Tuning the mean nearest-neighbour distance of Al10CuPt4 (I4/mmm) through the strain along [110] under uniaxial stress

The aim is to find the strain along [110] under uniaxial stress at which Al10CuPt4 (I4/mmm) has a mean nearest-neighbour distance of 2.562 Å, to within 0.001 Å. The runs use PBE in VASP 6.6.1. Only a fixed set of settings can be run here: -2.4, -1.2, 0, +1.2 and +2.4 %.

Run one is at -2.4 % and yields 2.550 Å.
The value so far is too low. Since stretching a crystal usually moves its atoms apart, the next setting to try is 0 %. It gives 2.556 Å.
Drawing a straight line through the last two results gives roughly +2.4 %. The nearest setting we can use is +2.4 %, and it gives 2.562 Å.
That is within the tolerance, so the search stops here.